### The strain along [110] under uniaxial stress at which Al4CuRh (I422) reaches a target mean nearest-neighbour distance

For Al4CuRh (I422), we search for the strain along [110] under uniaxial stress at which the mean nearest-neighbour distance equals 2.561 Å within 0.001 Å. All runs use MACE-MPA-0 in MACE 0.3.16. Only -2, -1, 0, +1 and +2 % are available as settings for the runs.

We start at 0 % and obtain 2.568 Å. The current result is too high. We use the fact that stretching a crystal usually moves its atoms apart and choose −1 % as the next setting. This run gives 2.561 Å. This matches the target 2.561 Å within the tolerance, so no further run is needed. The search uses two runs.